### Selecting from crystals of two elements by density

The search covers 10 crystals of two elements and seeks a density of 6.587 g/cm³, within 0.600 g/cm³, using SCAN in VASP for one candidate after another. For every candidate, the mean atomic mass is already known and appears in the table.

```
candidate	structure	mean atomic mass (u)
Li3As	Fm-3m	23.94
K3Bi	Fm-3m	81.57
NbMo	Cmmm	94.43
NbAs	I4_1md	83.91
TaAg	P4/nmm	144.41
MgO	zinc blende	20.15
IrRu	R-3m	146.64
PdIr2	I4/mmm	163.62
K3Sb	Fm-3m	59.76
ZrC	P6_3/mmc	51.62
```

Among crystals of two elements, a higher mean atomic mass mostly goes with a higher density, according to earlier results. The search uses this to choose candidates.

1. TaAg comes first and gives 13.781 g/cm³.
2. Since the value lies above the target, the search picks K3Bi, whose mean atomic mass of 81.57 u is lower. It gives 3.418 g/cm³.
3. The last two results, joined by a straight line, point to a mean atomic mass of about 100.79 u. NbMo (94.43 u) lies nearest and gives 9.376 g/cm³.
4. A straight line through the last two results puts the target at a mean atomic mass of about 88.41 u. Among the remaining candidates, NbAs comes nearest (83.91 u) and gives 7.967 g/cm³.

The search ends without a match. The results so far and the rule that guides the search place the wanted crystal at a mean atomic mass between 81.57 u and 83.91 u, but no untried candidate falls in that range. The closest result belongs to NbAs, at 7.967 g/cm³.